**Finding the share of As replaced by P that gives Al5GaAs6 (C2/m) a chosen lattice parameter c**

The question here is at which share of As replaced by P the lattice parameter c of Al5GaAs6 (C2/m) reaches 8.654 Å, within 0.020 Å. I answered it with PBE calculations in the unnamed code. The calculations can only be done at 0, 16.7, 66.7, 83.3 and 100 %.

The search begins at 16.7 %. Here the result is 8.925 Å. This value is too high. One run does not show which way to go. So a second run is made at 0 %. It gives 8.928 Å. The last change took the value further from the target. The next setting, 66.7 %, lies in the opposite direction. It gives 8.767 Å. The direction of the last step was correct. It was just too small. A run further on, at 100 %, gives 8.585 Å. The last two runs define a straight line. This line reaches the target at roughly 87 %. The run at the nearest setting, 83.3 %, gives 8.658 Å. The target of 8.654 Å is met within the tolerance. The search took five runs.

The runs described so far are listed below. The first run is at the top.

```
share replaced (%)  c (Å)
16.7                8.925
0                   8.928
66.7                8.767
100                 8.585
83.3                8.658
```